Finding a set density of states near the Fermi level among crystals that contain iridium

Among 9 crystals that contain iridium, which one has a density of states near the Fermi level of 0.247 states/eV per atom, within 0.030 states/eV per atom? WC calculations in FLEUR MaX-R8.1 are run for one candidate at a time. Relaxation of the structures was done earlier, with r2SCAN.

Known mean atomic mass for each candidate:

| candidate | structure | mean atomic mass (u) |
|---|---|---|
| Zr2Ir | I4/mcm | 125 |
| IrO2 | rutile | 75 |
| Ni2Ir2SiGe3 | Pm | 93 |
| TiIr7 | Fm-3m | 174 |
| NbIr | P4/mmm | 143 |
| HfNbIr6 | Fm-3m | 178 |
| HfNiIr2Si4 | Pm | 92 |
| Pt6RhIr | P-6m2 | 183 |
| Al3Ir | P6_3/mmc | 68 |

Trend for crystals that contain iridium: higher mean atomic mass, mostly higher density of states near the Fermi level. Used to guide the search. Starting with TiIr7 gives a density of states near the Fermi level of 0.629 states/eV per atom. This is too high. The next candidate is NbIr, whose mean atomic mass is lower, at 143 u. It gives 0.805 states/eV per atom. NbIr goes against the rule of thumb. Its result is further from the target. The mean atomic mass alone does not decide. The search continues. A lower mean atomic mass is needed, and HfNiIr2Si4 (92 u) is calculated next, returning 0.485 states/eV per atom. Too high, so the search moves to a lower mean atomic mass. Al3Ir has 68 u and gives 0.238 states/eV per atom. This is the one that was looked for, with the target of 0.247 states/eV per atom met.